**Identifying a crystal with a specified longitudinal speed of sound among crystals of two elements**

Among 8 crystals of two elements, a crystal is sought whose longitudinal speed of sound lies within 0.20 km/s of 8.83 km/s. The longitudinal speed of sound is obtained candidate by candidate from PBE calculations in VASP 6.6.1. Each candidate's mean atomic mass, known beforehand, is given in the following table.

<table>
<tr><th>candidate</th><th>structure</th><th>mean atomic mass (u)</th></tr>
<tr><td>WO3</td><td>ReO3 type</td><td>57.96</td></tr>
<tr><td>RhRu3</td><td>P-6m2</td><td>101.53</td></tr>
<tr><td>NbN</td><td>WC type</td><td>53.46</td></tr>
<tr><td>TcO3</td><td>ReO3 type</td><td>36.25</td></tr>
<tr><td>MnSe</td><td>I-4m2</td><td>66.95</td></tr>
<tr><td>AlMo3</td><td>P4/mmm</td><td>78.71</td></tr>
<tr><td>MnCu3</td><td>Cu3Au type</td><td>61.39</td></tr>
<tr><td>TaMo2</td><td>Fmmm</td><td>124.28</td></tr>
</table>

For crystals of two elements, a higher mean atomic mass has mostly been accompanied by a lower longitudinal speed of sound in earlier results. This relation is used to direct the search. The search started from NbN, for which the calculated longitudinal speed of sound is 8.60 km/s. As the value is too low, the search moved to a lower mean atomic mass, taking TcO3 (36.25 u). The outcome was 8.95 km/s. This identifies the crystal sought, and no further candidates need to be examined.